### Selection of a crystal from crystals that contain indium for a set maximum zone-centre phonon frequency without LO shift

The question addressed was which of 9 crystals that contain indium would have a maximum zone-centre phonon frequency without LO shift of 612.7 cm⁻¹ with a tolerance of 20.0 cm⁻¹. Calculations with PBE in the unnamed code were performed on one candidate at a time. For each candidate, the mean nearest-neighbour distance obtained in earlier calculations is listed in the table that follows.

\begin{tabular}{lrr}
\hline
candidate & structure & mean nearest-neighbour distance (Å) \\
\hline
GaInSbAs & P222\_1 & 2.625 \\
GaInS2 & P4/mmm & 2.734 \\
InAsO4 & Cmmm & 1.905 \\
In3SbP2 & I-4m2 & 2.651 \\
AlIn2As2P & Imm2 & 2.544 \\
In3Sb2As & Imm2 & 2.749 \\
In2O3 & C2/m & 2.088 \\
InAsTeS2 & Imm2 & 2.489 \\
V3InN4 & Pm-3m & 2.161 \\
\hline
\end{tabular}

For crystals that contain indium, previous results indicated that the mean nearest-neighbour distance and the maximum zone-centre phonon frequency without LO shift mostly moved in opposite directions, those with a larger mean nearest-neighbour distance having a lower maximum zone-centre phonon frequency without LO shift. This informed the selection. The search began with AlIn2As2P, which gave a maximum zone-centre phonon frequency without LO shift of 365.0 cm⁻¹. The value lay below the target, so the search moved to a smaller mean nearest-neighbour distance. For In2O3, with 2.088 Å, the calculation gave 611.8 cm⁻¹. This result identified the crystal that had been sought, after two runs.